Change in volume per atom across bismuth-doped crystals that contain germanium: a search for a target value

Which of 12 bismuth-doped crystals that contain germanium has a change in volume per atom of 2.92 %, within 0.20 %? We calculate the change in volume per atom candidate by candidate with PBEsol in GPAW. We take the distance to the site's neighbours of each candidate from earlier calculations and collect it in the table below.

```
candidate,crystal structure,defect,mean distance to neighbours (Å)
SiGe3,P-4m2,"Bi-doped, cell of 32 atoms",2.7156
Ge4TeSe3,R3m,"Bi-doped, cell of 32 atoms",2.8683
GeO2,P4_2/mnm,"Bi-doped, cell of 24 atoms",2.1253
Si5Ge2SnC4,P3m1,"Bi-doped, cell of 36 atoms",2.4905
MoSiGe,I4mm,"Bi-doped, cell of 27 atoms",2.7720
Ge3C,P3m1,"Bi-doped, cell of 32 atoms",2.7186
SiGe5,C222_1,"Bi-doped, cell of 24 atoms",2.7077
CsGeBr3,R3m,"Bi-doped, cell of 35 atoms",2.8521
Si5Ge7,Cm,"Bi-doped, cell of 36 atoms",2.6601
SiGe4Sn,P2_1,"Bi-doped, cell of 36 atoms",2.7576
WGe2,I4/mmm,"Bi-doped, cell of 27 atoms",2.8112
Ge3Sn3N8,R-3m,"Bi-doped, cell of 28 atoms",2.2515
```

Among bismuth-doped crystals that contain germanium, a larger distance to the site's neighbours has mostly gone together with a smaller change in volume per atom in earlier results, and the search makes use of this. For Bi-doped MoSiGe, the first candidate, we obtain a change in volume per atom of 3.77 %. To lower the result, we pick Bi-doped Ge4TeSe3, whose distance to the site's neighbours is larger at 2.8683 Å. The calculation gives 0.04 %. A straight line through the two latest results points to a distance to the site's neighbours near 2.7939 Å. Of the candidates left, Bi-doped WGe2 (2.8112 Å) fits best. It gives 2.83 %. The value meets the target of 2.92 % within the tolerance, so this crystal is the one we want.